### Finding the thickness of a film with (001) faces that gives MgO (rock salt) a target ionisation energy

The target is an ionisation energy of 5.054 eV (within 0.005 eV) for MgO (rock salt). Calculations with PBE in SIESTA locate the required thickness of a film with (001) faces. Runs are available at 4.2, 8.5, 12.7 and 17 Å and at no intermediate values.

At 8.5 Å, the initial calculation yields 5.079 eV. The value exceeds the target. Since a single run gives no direction, we try 17 Å next, obtaining 5.051 eV. Since this matches the target of 5.054 eV within the tolerance, no further runs are needed.